# Picking a crystal with a set volume per atom from crystals of four elements

The aim is to find, among 13 crystals of four elements, a crystal with a volume per atom of 27.2 Å³ within 0.8 Å³. Candidates are calculated one after another with r2SCAN in the unnamed plane-wave code.

The candidates and their known values of the mean atomic mass are given below.

```
candidate           mean atomic mass (u)
ScZnAlO4 (Imma)                     28.8
TiAlCoRh (P4mm)                     59.2
Cd2Pb3Te3Se2 (Cm)                  138.7
Sr2HfSnO6 (I4/m)                    56.8
GeSnSeS3 (P1)                       61.1
GaCuW2O8 (P2)                       52.4
RbNbWO6 (Imma)                      50.9
Sc4Al3InN8 (P2/m)                   30.5
MgZn3Pb2Se6 (P31m)                  92.4
TiAlWMo (F-43m)                     88.7
LiTa2CuO6 (R-3)                     52.8
Ba2ZnAsN (P2_1/m)                   85.8
Pb8Te4SeS3 (R-3m)                  146.4
```

The choice here is guided by earlier results for crystals of four elements: a higher mean atomic mass mostly comes with a larger volume per atom.

We start with Pb8Te4SeS3, which gives 30.9 Å³.

The result lies above the target. The next candidate therefore has a lower mean atomic mass: Cd2Pb3Te3Se2, at 138.7 u, which gives 36.8 Å³.

Against expectation, Cd2Pb3Te3Se2 gives a value further from the target, so the mean atomic mass is only part of the picture. The search continues. Since the value is too high, we turn to MgZn3Pb2Se6, with a lower mean atomic mass of 92.4 u. The result is 28.0 Å³.

This is the crystal that was sought, and no further candidates need to be checked.